Elemental crystals: selection by maximum zone-centre phonon frequency without LO shift

Objective: a maximum zone-centre phonon frequency without LO shift of 316 cm⁻¹ ± 10 cm⁻¹ among 9 elemental crystals. Method: Tersoff in LAMMPS, one candidate per run. Table of bulk moduli for all candidates, taken from earlier calculations:

| candidate | bulk modulus (GPa) |
|---|---|
| Ge (P4_32_12) | 33.26 |
| Si (Ia-3) | 95.72 |
| Ge (I4/mmm) | 68.46 |
| Si (P6_3/mmc) | 97.81 |
| Ge (diamond) | 75.85 |
| Si (Cmcm) | 83.32 |
| Si (I4/mmm) | 89.14 |
| Ge (Cmcm) | 62.63 |
| Si (diamond) | 97.78 |

Guiding rule, from earlier results for elemental crystals: the bulk modulus and the maximum zone-centre phonon frequency without LO shift mostly rise together, so a higher bulk modulus points to a higher maximum zone-centre phonon frequency without LO shift.

1. Si (diamond) is calculated first and gives 536 cm⁻¹.
2. Above target. The next candidate, Ge (Cmcm), has a lower bulk modulus of 62.63 GPa and returns 319 cm⁻¹.

This crystal meets the target, and no further candidates need to be checked.